**Searching among crystals that contain nitrogen for a given minimum direct gap**

Among 16 crystals that contain nitrogen, we look for one whose minimum direct gap comes to 3.46 eV, allowing 0.10 eV. The minimum direct gap is obtained with GLLB-SC in GPAW 26.7.0, candidate by candidate. The structures used here are those obtained from a preceding relaxation with r2SCAN. Each candidate's mean atomic mass is known beforehand and appears in the table below.

| candidate | structure | mean atomic mass (u) |
|---|---|---|
| ZrSi3GeSnN8 | R3m | 34 |
| Sc2InN3 | I4/mmm | 41 |
| ZnCN2 | R-3m | 26 |
| ZnSnN2 | Pna2_1 | 53 |
| NaNO2 | Imm2 | 17 |
| GaAlN2 | I-42d | 31 |
| SiGe2Sn3N8 | Pm | 46 |
| AlB2N3 | Cmc2_1 | 15 |
| TaCuN2 | R-3m | 68 |
| AlBN2 | Cm | 16 |
| Ga3InN4 | I-42m | 48 |
| CdCN2 | R-3m | 38 |
| CaSnN2 | R-3m | 47 |
| HgSn2C3N6 | C2/m | 47 |
| Ti2CN4 | P-3m1 | 23 |
| Y2Sc3Al3N8 | Cm | 32 |

In the search that follows, one guide is the trend seen earlier for crystals that contain nitrogen: where the mean atomic mass is higher, the minimum direct gap is mostly smaller.

The first candidate is AlBN2, whose minimum direct gap comes out at 5.03 eV. This is too high, so a crystal with a higher mean atomic mass comes next: GaAlN2, with 31 u. It gives 4.63 eV. Being too high, the value points to a higher mean atomic mass. Accordingly, Sc2InN3 (41 u) is calculated next, giving 2.06 eV. Since the value falls short of the target, the search moves to Y2Sc3Al3N8, whose mean atomic mass of 32 u is lower. Its result is 2.73 eV. No further candidate remains whose mean atomic mass lies between 31 u and 32 u, the range in which the results so far and the rule of the search locate a crystal with 3.46 eV. The best approach to it was made by Y2Sc3Al3N8, at 2.73 eV, and the search is concluded.